### Finding the biaxial strain in the (001) plane that gives CoNi3Si2Ge2 (Pm) a chosen volume per atom

This entry seeks the biaxial strain in the (001) plane at which CoNi3Si2Ge2 (Pm) has a volume per atom of 12.667 Å³. A deviation of 0.020 Å³ is accepted. The runs use PBEsol in SIESTA 5.4.2. Only the settings -1.2, 0, +1.2 and +2.4 % are available for runs.

The search starts at 0 %. The value there is 12.365 Å³. It is known that stretching a crystal usually gives it more volume. The value reached so far is too low. The next run therefore uses +1.2 %. Its result is 12.516 Å³. A linear estimate from the last two runs puts the target near +2.4 %. The run is made at +2.4 %, the closest setting. The result is 12.658 Å³. The result matches the target of 12.667 Å³ within the tolerance. The search stops after three runs.